The task is to find the biaxial strain in the (0001) plane that brings the density of In2BAs3 (P3m1) to 5.50 g/cm³ within 0.02 g/cm³. To this end, calculations were performed with PET-OMAD-S in UPET 0.3.1. Only the settings 0, +1, +2 and +3 % are open to calculation in the present work.

The initial run was made at 0 % and produced 5.55 g/cm³. Because stretching a crystal usually lowers its density, a value that is too high indicates which side of the range to pursue. The run at +1 % was chosen on that basis and yields 5.47 g/cm³. The search ends without a setting that satisfies the tolerance. The target of 5.50 g/cm³ falls between the results for the adjacent settings 0 % and +1 %, and both remain outside the tolerance. Of these, +1 % comes closest, giving 5.47 g/cm³. A straight line between the two results would reach the target at about +0.6 %.